# Matching a wanted effective electron mass among crystals that contain cadmium

The question is which of 14 crystals that contain cadmium reaches an effective electron mass of 0.32 mₑ, within 0.01 mₑ. We answer it by calculating one candidate after the other with mBJ in VASP 6.6.1. We did not relax the structures with the same method: that step had already been done with PBEsol.

We start from values of minimum direct gap that were already calculated for every candidate:

```
candidate            minimum direct gap (eV)
Mg3ZnCd4Te8 (I-4m2)                      2.3
ZnCd2Se3 (I-4m2)                         2.1
ZnCdGeO4 (Imma)                          2.8
Zn2Cd3Se2S3 (R3m)                        2.6
Cd4Te2SeS (P3m1)                         1.4
Cd4SiGeO8 (P3m1)                         3.4
KCdP (P4/nmm)                            1.9
Cd2HgSe3 (I-4m2)                         1.2
Zn2CdSnO4 (Imm2)                         2.5
Mg2Zn3CdS6 (P3m1)                        3.3
MgZn2CdO4 (P3m1)                         1.8
Cd4TeSeS2 (P3m1)                         1.2
Zn2CdS3 (P3m1)                           3.0
Cd3SeS2 (I-4m2)                          2.3
```

Among crystals that contain cadmium, a larger minimum direct gap has mostly gone together with a larger effective electron mass in earlier results, and this guides our choice.

The search opens with ZnCd2Se3. Its effective electron mass is 0.18 mₑ. The value lies below the target. Moving to a larger minimum direct gap, we calculate ZnCdGeO4, whose minimum direct gap is 2.8 eV, and get 0.33 mₑ. This value is within the tolerance, so this crystal is the one we wanted.